Matching a desired mean nearest-neighbour distance across crystals of space group I4/mmm that contain platinum

To find which of 12 crystals of space group I4/mmm that contain platinum reaches a mean nearest-neighbour distance of 2.7172 Å within 0.0100 Å, the candidates are calculated one after another with the unnamed plane-wave code at the PBEsol level. The table below gives the mean atomic mass of each candidate, which is known beforehand.

| candidate | mean atomic mass (u) |
|---|---|
| Ni3Pt5Si8Ge8 | 82 |
| ZnAg3Pt4 | 146 |
| VPt3 | 159 |
| PdPt2 | 166 |
| TaPt2 | 190 |
| ZrCo2Pt2 | 120 |
| Co2Pt3Si10 | 66 |
| YPt2Si2 | 107 |
| Pt | 195 |
| Fe2NiPt5 | 143 |
| FeCoPt6 | 161 |
| Cu3Pt | 96 |

The choice of candidates was guided by earlier results for crystals of space group I4/mmm that contain platinum, in which a higher mean atomic mass is mostly accompanied by a larger mean nearest-neighbour distance.

Beginning with Co2Pt3Si10, one obtains a mean nearest-neighbour distance of 2.3834 Å.

The value lies below the target, which points to a candidate whose mean atomic mass is higher. For PdPt2, with 166 u, the result is 2.7504 Å.

A straight line through the last two results puts the target at a mean atomic mass of about 157 u. Of the remaining candidates, VPt3 comes nearest with 159 u, and it gives 2.7180 Å.

This value matches the target of 2.7172 Å within the tolerance, so this crystal is the one sought.